Dependence of the in-plane stress of Fe2CoNi (P4/mmm) on biaxial strain in the (001) plane

A target in-plane stress of -0.7 GPa for Fe2CoNi (P4/mmm), within 0.2 GPa, is approached by varying the biaxial strain in the (001) plane, with each run computed using EAM in LAMMPS 22 Jul 2025. Only the settings -2, -1, +1 and +2 % were accessible to the calculations.

At +1 %, a value of 0.9 GPa is obtained.

Because more stretching needs more tensile stress and the current value was too high, -1 % was chosen for the next run, giving -0.8 GPa. The target of -0.7 GPa is thus met within the tolerance, and no further runs were required.